## Searching crystals of three elements for a given elastic constant C33

This entry searches 10 crystals of three elements for one with an elastic constant C33 of 155.6 GPa, within 10.0 GPa. Each candidate is calculated in turn with PET-OMat-S in UPET 0.3.1. The table below lists the volume per atom of each candidate, taken from earlier calculations.

```
candidate	structure	volume per atom (Å³)
MgCuP	P6_3/mmc	15.649
Sc2ZrN3	P-3m1	11.717
Na3AuCl4	I4/mmm	22.702
TlMo6Te8	R-3	26.193
K6AsP	P-6m2	37.449
Cu4Te3Se	P-6m2	19.895
MgSnTe2	R-3m	29.918
Co2NiAg	P4mm	12.568
Si3Pb2C5	P3m1	13.581
AlGaAg	R-3m	19.475
```

Earlier results for crystals of three elements show that those with a larger volume per atom mostly have a lower elastic constant C33, which helps guide the choice. First up is Na3AuCl4, with a result of 34.1 GPa. That is too low, so the next candidate has a smaller volume per atom: Si3Pb2C5, with 13.581 Å³. It gives 329.3 GPa. A linear estimate from the last two results points to a volume per atom of about 18.948 Å³. AlGaAg, at 19.475 Å³, is the nearest of those left, and its result is 80.2 GPa. The last two results, joined by a straight line, suggest a volume per atom of about 17.691 Å³. Next is therefore MgCuP, at 15.649 Å³, the nearest remaining candidate, giving 119.2 GPa. Here the search comes to an end. Going by the rule that guided it and the results in hand, the crystal being sought would have a volume per atom between 13.581 Å³ and 15.649 Å³. None of the candidates still untried falls there. For reference, the closest result was 119.2 GPa, obtained for MgCuP.